Among 13 crystals that contain iron, one with a density of 4.383 g/cm³ (tolerance 0.300 g/cm³) is sought. Each candidate is calculated in turn with PBE in SIESTA.

Each candidate's mean atomic mass is known beforehand and given below.

| candidate | structure | mean atomic mass (u) |
|---|---|---|
| FeW | Cmmm | 119.8 |
| Fe2Co3Pd3 | P-4m2 | 76.0 |
| Fe2CoNi | Cmmm | 57.3 |
| CaFeCoBi2 | I-4m2 | 114.6 |
| FeRuSi4 | R-3m | 44.9 |
| FeCoNiPt | Pmmm | 92.1 |
| LaFeBi2O6 | R3 | 70.9 |
| Fe2N | P-31m | 41.9 |
| Fe4NiPtIr2 | C2/m | 107.7 |
| Fe4NiPd2Pt | C2/m | 86.2 |
| FeCo | R-3m | 57.4 |
| FeB4 | Pnnm | 19.8 |
| Fe3Ag | Cu3Au type | 68.9 |

For crystals that contain iron, earlier results link a higher mean atomic mass mostly to a higher density. The next candidate is picked accordingly.

Start with FeRuSi4: 5.249 g/cm³. Too high. Next is Fe2N, whose mean atomic mass is lower (41.9 u). Result: 7.413 g/cm³. Fe2N moves away from the target, so mean atomic mass is not the only factor. Continuing. To come down, the search turns to a lower mean atomic mass: FeB4 (mean atomic mass 19.8 u) yields 4.542 g/cm³. This matches 4.383 g/cm³ within the tolerance, so this crystal is the one looked for.